The target is a volume per atom of 12.659 Å³ for Al2CoRu (I4/mmm). A deviation of up to 0.010 Å³ is acceptable. We change the strain along [100] under uniaxial stress and calculate with MACE-MPA-0 in MACE. Keep in mind that only a few settings are available. They are -1, 0, +1 and +2 %.

At +1 %, the first calculation yields 12.722 Å³.
The current value is too high. Here the physics helps, since stretching a crystal usually gives it more volume. The next setting is therefore 0 %. It gives 12.655 Å³.
The result is close enough to the target of 12.659 Å³. We can stop the search now.
One last step is an interpolation between the runs. By that estimate, exactly 12.659 Å³ lies at about +0.06 %.